Question: which biaxial strain in its plane brings the ionisation energy of InTe (single layer) to 5.087 eV, within 0.005 eV? Method: PBE in GPAW with local orbitals. The choice of setting is limited to -1, 0, +1 and +2 %.

The first calculation is done at 0 %. It gives 5.157 eV. Too high. A single run cannot show the direction, so -1 % is tried next. It gives 5.199 eV. A linear estimate from the last two runs puts the target near +1.7 %. The run is made at +2 %, the closest available setting. The result is 5.090 eV. The result meets the target within the tolerance. No further runs are needed.

Each run from the text above appears in the following table. Rows follow the order of the runs.

| strain (%) | ionisation energy (eV) |
|---|---|
| 0 | 5.157 |
| -1 | 5.199 |
| 2 | 5.090 |